Our task is to find the biaxial strain in the (001) plane that brings the density of GaIn2As3 (I-4m2) to 5.67 g/cm³, within 0.01 g/cm³. Each trial is a calculation with PET-OMAD-S, run in UPET. Not every setting can be computed. The runs are limited to -3, -1.5, 0, +1.5 and +3 %.

Our first run is at 0 %. It yields 5.51 g/cm³.
Here the result is too low. Since stretching a crystal usually lowers its density, we can tell where to look rather than guess. The next run uses −1.5 %, and it yields 5.58 g/cm³.
Following the straight line through the last two runs leads to about −3.4 %. So the next run is at −3 %, which yields 5.67 g/cm³.
At −3 % we obtain 5.67 g/cm³, and the target is met. In total the search took three runs.

The table below lists every run described above, in the order in which it was made.

```
strain (%)  density (g/cm³)
0                      5.51
−1.5                   5.58
−3                     5.67
```